The question is at which biaxial strain in the (11-20) plane the density of AuSn (NiAs type) reaches 11.34 g/cm³, within 0.01 g/cm³. I answered it with r2SCAN calculations in the unnamed code. My runs are limited to 0, +1, +2 and +3 %, with nothing in between.

My first run was at 0 %, which gives 11.40 g/cm³.

The current value is too high. I went to +1 % because stretching a crystal usually lowers its density, and that run returned 11.34 g/cm³.

That falls inside the tolerance, and the search took two runs in total.